**Candidates for a target density among crystals that contain hafnium**

The task is to find which of 13 crystals that contain hafnium has a density of 12.469 g/cm³, within 0.300 g/cm³. Single-candidate runs with PBEsol in the unnamed code are used.

The following table gives the mean atomic mass, known beforehand, for every candidate.

| candidate | structure | mean atomic mass (u) |
|---|---|---|
| HfSn3O8 | P-42m | 55 |
| SrHf2PbO6 | P4mm | 75 |
| ZrHf3N4 | C2/m | 85 |
| HfSiSn2O8 | Pm | 48 |
| Zr2HfSnTe2O6 | Fmm2 | 69 |
| BaSrHfTiO6 | P4/nmm | 55 |
| HfTi2Nb3C5N | Cm | 52 |
| Ba2ZrHfO6 | Fm-3m | 64 |
| HfCo2 | cubic Laves | 99 |
| MgHfAl2O6 | P-3m1 | 35 |
| HfTiN | Cmmm | 80 |
| Hf2CO | R-3m | 96 |
| Mg2HfSiO6 | R3 | 35 |

For crystals that contain hafnium, earlier results indicate that the density is mostly higher when the mean atomic mass is higher. This is used to select candidates.

Run 1: Mg2HfSiO6, density 5.853 g/cm³.

This is too low, so a crystal with a higher mean atomic mass is next: ZrHf3N4, with a mean atomic mass of 85 u. It gives 12.318 g/cm³.

This meets the target within the tolerance, and the search among the crystals ends here.